## Finding the biaxial strain in the (100) plane that brings BPO4 (I-4) to a chosen density

We look for the biaxial strain in the (100) plane that brings the density of BPO4 (I-4) to 2.62 g/cm³, within 0.01 g/cm³, using r2SCAN calculations in VASP 6.6.1. We can compute the crystal only at 0, +1, +2 and +3 %.

We start at +2 % and obtain 2.68 g/cm³. The value so far is too high. Since stretching a crystal usually lowers its density, the next run moves to +3 %, which gives 2.62 g/cm³. That meets the target of 2.62 g/cm³ within the tolerance, so no further runs are needed.